For W3MoO12 (Pmm2), the strain along [010] under uniaxial stress is sought at which the density comes to 5.993 g/cm³, with a tolerance of 0.004 g/cm³. Each run is a SevenNet-0 calculation in SevenNet. Calculations are available only at -3, -1.5, 0, +1.5 and +3 %.

Beginning at 0 %, the calculation returns 6.014 g/cm³.

It is known that stretching a crystal usually lowers its density. Given a result that is too high, the search continued with +3 %, which gave 5.973 g/cm³.

From a linear estimate through the last two points, the target lies at about +1.5 %. The next run therefore uses +1.5 % and gives 5.993 g/cm³.

The result is close enough to 5.993 g/cm³ to lie within the tolerance, so the search stops here.